To find a mean nearest-neighbour distance of 3.44 Å, within 0.06 Å, among 11 crystals that contain rubidium, we evaluate the candidates one at a time with PBE+D3(BJ) in SIESTA 5.4.2. The table below lists the mean atomic mass of each candidate, which is already known.

\begin{tabular}{lrr}
\hline
candidate & structure & mean atomic mass (u) \\
\hline
RbK5I6 & C2/m & 86.9 \\
RbAlO2 & Pna2\_1 & 36.1 \\
RbK5Br6 & C2/m & 63.4 \\
Rb3BrCl2 & P-6m2 & 67.9 \\
Rb2Te & antifluorite & 99.5 \\
CsRbAs2O4 & Pmc2\_1 & 54.0 \\
CsRbH2 & R-3m & 55.1 \\
RbLuAsI & R3m & 115.6 \\
RbK5Cl6 & C2/m & 41.1 \\
RbLaCl4 & R-3m & 61.0 \\
RbBr & rock salt & 82.7 \\
\hline
\end{tabular}

Earlier results indicate that, within crystals that contain rubidium, the mean nearest-neighbour distance is mostly larger where the mean atomic mass is higher. This trend guides the selection.

First in line is RbK5Br6, with a calculated mean nearest-neighbour distance of 3.27 Å.

The result falls short of the target. We turn to a crystal with a higher mean atomic mass, Rb3BrCl2 with 67.9 u, and obtain 3.33 Å.

Since the value is too low, the search moves to RbBr, whose mean atomic mass is higher at 82.7 u. Its result is 3.45 Å.

This crystal fits the target of 3.44 Å, and the search concludes after three runs in total.